How I found the share of Si replaced by Ge for a chosen density in SiC (zinc blende)

Here the goal is a density of 3.2 g/cm³ for SiC (zinc blende), to within 0.1 g/cm³, by adjusting the share of Si replaced by Ge. I did the calculations with CHGNet 0.3.0 in the chgnet package. I can only run the calculations at 0, 25, 50, 75 and 100 %, so the answer has to come from one of those settings.

At 100 % the first calculation gives 5.8 g/cm³. With the first run placed at one end of the range of settings and its result too high, all remaining candidates lie on a single side. Among them, 50 % comes next, and it gives 4.6 g/cm³. That step went the right way but not far enough, so I went further, to 25 %. It gives 3.9 g/cm³. The change was in the right direction, just too small, so the next run was at 0 %, which gives 3.2 g/cm³. Since this is within the tolerance, I ended the search here.